Finding the biaxial strain in the (001) plane that gives CsPbI3 (P4/mbm) the required band gap

Target: a band gap of 2.198 eV for CsPbI3 (P4/mbm), within 0.020 eV. Setting varied: biaxial strain in the (001) plane. Method: B3LYP in VASP. The structures used here were first relaxed with PBEsol. The tabulated values were then calculated on those fixed structures. Keep in mind that the calculations are available at -4.5, -3, -1.5 and 0 % and at no other settings.

A first calculation at 0 % returns 2.458 eV.

Starting from an extreme setting, the first result was too high. Settings on that side are exhausted by definition, so we move inward to -1.5 %. The result there is 2.341 eV.

Drawing a straight line through the last two results, the target falls at about -3.3 %. The nearest setting we can use is -3 %. It gives 2.199 eV.

That meets the target within the tolerance, which ends the search after three runs.

The table below lists all runs described above, in the order in which they were made.

| strain (%) | band gap (eV) |
|---|---|
| 0 | 2.458 |
| -1.5 | 2.341 |
| -3 | 2.199 |